The question is which of 10 films with (001) faces that contain silicon has an ionisation energy of 4.331 eV, within 0.100 eV. The ionisation energy is calculated for one candidate at a time with r2SCAN in the unnamed plane-wave code.

From earlier calculations, the following values of band gap are available for the candidates:

| candidate | crystal structure | film | band gap (eV) |
|---|---|---|---|
| Si(001) | Ia-3 | 13.3 Å, H-capped | 0.28 |
| MgSiO3(001) | C2/m | 11.1 Å | 3.40 |
| Si3Ge2(001) | C2/m | 16.1 Å, H-capped | 1.15 |
| Sr3SiO(001) | Pnma | 7.0 Å | 0.34 |
| ZrSiO4(001) | I4_1/a | 13.1 Å | 4.56 |
| AlSiP3(001) | Pnma | 9.1 Å | 0.45 |
| KAgSiO3(001) | C2/c | 7.5 Å | 2.73 |
| SiGe(001) | C2/c | 7.2 Å, H-capped | 1.20 |
| SiO2(001) | P4_12_12 | 10.6 Å | 4.42 |
| SiGeO4(001) | P2_1/c | 9.4 Å | 3.51 |

Previous calculations on films with (001) faces that contain silicon mostly show a higher ionisation energy for those with a larger band gap. The search was guided accordingly.

The first candidate is SiGe(001), for which 4.675 eV is obtained. With the result above the target, Si3Ge2(001) is calculated next, as its band gap of 1.15 eV is smaller. This yields 4.827 eV. The rule of thumb is not followed by Si3Ge2(001), whose result lies further from the target. Other factors than the band gap must play a part, and the search is continued. With the result above the target, AlSiP3(001) is calculated next, as its band gap of 0.45 eV is smaller. This yields 5.362 eV. The result for AlSiP3(001) moved away from the target, against the rule of thumb, so the band gap is not all that counts. The search is continued. Since the value is too high, a smaller band gap is looked for. Si(001) (0.28 eV) is chosen and gives 4.381 eV. This crystal matches the target of 4.331 eV within the tolerance and is taken as the result of the search.